Finding the biaxial strain in the (001) plane for a target maximum zone-centre phonon frequency without LO shift in BaF2 (fluorite)

The goal is the biaxial strain in the (001) plane at which BaF2 (fluorite) has a maximum zone-centre phonon frequency without LO shift of 264.6 cm⁻¹, to within 1.0 cm⁻¹. Runs use PBEsol in VASP. Runs are restricted to -3, -2, -1 and 0 %, and no other settings can be requested.

We start at 0 % and obtain 242.8 cm⁻¹. Since the first run already sat at the end of the range and fell short of the target, only settings on one side are left. Next is −1 %: 250.6 cm⁻¹. The last two runs, joined by a straight line, point to about −2.8 %. The closest setting we can use is −3 %, giving 264.7 cm⁻¹. That is close enough to the target of 264.6 cm⁻¹, and no further runs are needed.